This problem asks for the biaxial strain in the (001) plane that brings the mean nearest-neighbour distance of Co3NiSi8 (I4/mmm) to 2.3238 Å, within 0.0006 Å. Each run is a PBE calculation in CP2K. Runs are possible at 0, +0.75, +1.5 and +2.25 %, and at no intermediate or other setting.

The search begins at 0 %, where the result is 2.3204 Å. The result so far is too low, and since stretching a crystal usually moves its atoms apart, the setting +0.75 % is the appropriate next step. It gives 2.3242 Å. The target is thus met within the tolerance, and the search concludes after two runs. By interpolation between the runs, a value of exactly 2.3238 Å corresponds to about +0.671 %.